Which of 13 crystals of four elements has a shear modulus of 46.8 GPa, within 4.0 GPa? The shear modulus is calculated with PET-OMAD-S in UPET 0.3.1, one candidate at a time.

Previously calculated formation energy per candidate:

| candidate | formation energy (eV/atom) |
|---|---|
| GePbBi2Te5 (P1) | −0.1707 |
| RbGaSbH (P3m1) | −0.3276 |
| Li2Ga2InAs (P3m1) | −0.2566 |
| ZrTaNb2N4 (P-6m2) | −1.4761 |
| Ga3In2As4P (R3m) | −0.2536 |
| MgCdSeS (I2_12_12_1) | −0.9512 |
| Zn7CdTe2S6 (P3m1) | −0.6403 |
| Zn4TeSe2S (Amm2) | −0.6055 |
| Sc3Ga2InN6 (Cm) | −1.0132 |
| Nb2SbPS2 (Cm) | −0.7759 |
| Ge4SnTe2S3 (R3m) | −0.2128 |
| Al2InBiAs2 (P3m1) | −0.1451 |
| Lu3ScAu4Sn4 (P-43m) | −0.8134 |

Guide for the search: among crystals of four elements, the formation energy and the shear modulus have mostly moved in opposite directions in earlier results, a higher formation energy going with a lower shear modulus.

Began with ZrTaNb2N4 and got 156.3 GPa.

Result above target. Next candidate RbGaSbH, whose formation energy of −0.3276 eV/atom is higher. It gives 15.8 GPa.

From a linear estimate the target should lie at a formation energy of about −0.5810 eV/atom. The nearest candidate still untried is Zn4TeSe2S, at −0.6055 eV/atom, which gives 26.6 GPa.

Linear estimate from the last two results: target near a formation energy of −1.1253 eV/atom. Closest remaining candidate is Sc3Ga2InN6 (−1.0132 eV/atom). Result: 115.8 GPa.

The last two results, joined by a straight line, meet the target at a formation energy of about −0.6978 eV/atom. Of the remaining crystals, Zn7CdTe2S6 (−0.6403 eV/atom) is closest. It gives 26.5 GPa.

A straight line through the last two results puts the target at a formation energy of about −0.7251 eV/atom. Nearest of those left is Nb2SbPS2, at −0.7759 eV/atom, and it gives 48.5 GPa.

Match found: this is the crystal that was looked for. Search closed.